### Share of O replaced by S as a route to a target formation energy in Y2O3 (Pbcn)

At which share of O replaced by S does the formation energy of Y2O3 (Pbcn) reach -2.2314 eV/atom, within 0.0800 eV/atom? Calculations with MACE-MPA-0 in MACE answer this. The search is limited to the settings 0, 16.7, 50, 83.3 and 100 %, since runs are possible there and nowhere else.

The search starts at 100 %. The result is -2.0528 eV/atom. The result of the first run, taken at an end of the available settings, is too high. This leaves the settings on one side only. With 83.3 %, the calculation gives -2.2805 eV/atom. That meets the target within the tolerance, so the search finishes with two runs. Between the runs, the value would be exactly -2.2314 eV/atom at about 86.9 %, by interpolation.